Search over shear strain between [010] and [001] for a target band gap in SiGe (Cm)

The aim is to find the shear strain between [010] and [001] that brings the band gap of SiGe (Cm) to 0.7 eV, within 0.1 eV. We answer this with HSE06@PBE in GPAW. The geometries stem from an earlier relaxation at the PBE level. The available settings are limited to 0, +1.5, +3 and +4.5 %.

We start at 0 % and obtain 1.1 eV.

Because the first run already sits at the end of the available range and its result is too high, the search continues on the one remaining side with +3 %, which yields 0.9 eV.

Since the previous step falls short, we proceed in the same direction to +4.5 %, which yields 0.7 eV.

The search therefore ends after three runs, since the result falls within the tolerance.